The mean nearest-neighbour distance across crystals of space group Cm that contain sulfur and the choice of a candidate

We search 12 crystals of space group Cm that contain sulfur for a crystal with a mean nearest-neighbour distance of 2.4385 Å, accepting deviations up to 0.0080 Å. Each candidate is calculated separately with PBE+D3(BJ) in GPAW. The table below gives the known mean atomic mass of all candidates.

```
candidate   mean atomic mass (u)
WMoS4                         68
HfSn3Se3S5                    78
ReMo2S6                       63
In3Se2S                       89
In8Se5S3                      88
TiMoS4                        45
Ga3Se2S                       67
Ga5InSe4S2                    70
Al3Se2S                       45
NbWSe2S2                      83
Ga4SeS3                       57
W3Se2S4                       93
```

Among crystals of space group Cm that contain sulfur, a higher mean atomic mass has in earlier results mostly gone together with a larger mean nearest-neighbour distance. The search uses this to decide which candidate to try. The first candidate is Ga3Se2S, for which the mean nearest-neighbour distance comes out as 2.4263 Å. This is too low, so the next candidate should have a higher mean atomic mass. We choose Ga5InSe4S2, whose mean atomic mass is 70 u, and obtain 2.4317 Å. With this value inside the tolerance, the crystal sought has been found, and the search ends after two runs.